# Volume per atom across crystals of space group Cmcm and the search for a target value

We want to find, among 10 crystals of space group Cmcm, one with a volume per atom of 16.059 Å³, give or take 0.300 Å³. I calculate the volume per atom with PBEsol in the unnamed code for one candidate after the other.

Here are the candidates with their mean atomic masses, which are known in advance:

| candidate | mean atomic mass (u) |
|---|---|
| MoSi2 | 50.71 |
| ScSi2 | 33.71 |
| BaCdSO | 74.45 |
| CaTeO4 | 38.61 |
| TiV2C | 40.44 |
| SrPtS2O | 72.56 |
| Na2CrO4 | 23.14 |
| SrCoTeO | 72.54 |
| SrFeTeO | 71.77 |
| ZrAg | 99.55 |

The choice was guided by earlier results for crystals of space group Cmcm, where those with a higher mean atomic mass mostly had a larger volume per atom.

The first calculation, for SrFeTeO, gave 21.645 Å³. The value is too high, so the next choice was ScSi2, whose mean atomic mass is lower at 33.71 u. It came out at 16.192 Å³. Since that is close enough to 16.059 Å³, this crystal is the one the search was meant to find, and the search ends after two runs.